# Minimum direct gap across crystals of three elements: a search for a target value

Which of 9 crystals of three elements has a minimum direct gap of 4.5 eV, within 0.1 eV? We calculate the minimum direct gap candidate by candidate with vdW-DF3-opt1 in Quantum ESPRESSO 7.5.

For each candidate we already know the mean atomic mass, given below:

| candidate | mean atomic mass (u) |
|---|---|
| CdSn4S5 (I4) | 75 |
| SrSnO3 (R-3c) | 51 |
| Zr2PtS6 (P-31m) | 63 |
| SbTeI (P3m1) | 125 |
| Mg2PN3 (Cmc2_1) | 20 |
| Mg2AsN3 (Cmc2_1) | 28 |
| MgZrN2 (P3m1) | 36 |
| BiTeI (P3m1) | 154 |
| Mg2SbN3 (Cmc2_1) | 35 |

Among crystals of three elements, a higher mean atomic mass has mostly gone together with a smaller minimum direct gap in earlier results, and the search makes use of this. The search opens with SbTeI. Its minimum direct gap is 0.8 eV. To raise the result, we pick Mg2PN3, whose mean atomic mass is lower at 20 u. The calculation gives 4.5 eV. The value meets the target of 4.5 eV within the tolerance, so this crystal is the one we want.